Objective: the biaxial strain in the (111) plane at which Cr3PtN (Pm-3m) has a net spin moment per atom of 0.27 μB, to within 0.01 μB. Method: PBEsol as implemented in VASP 6.6.1. Calculations are available only at the following settings: 0, +1.2, +2.4 and +3.6 %.

Starting at 0 %, the calculation returns 0.21 μB.

An extreme setting was tried first. Its result was too low, which leaves only the settings on one side of it. Of these, +2.4 % is run next and gives 0.27 μB.

With this result inside the tolerance, the search concludes after two runs.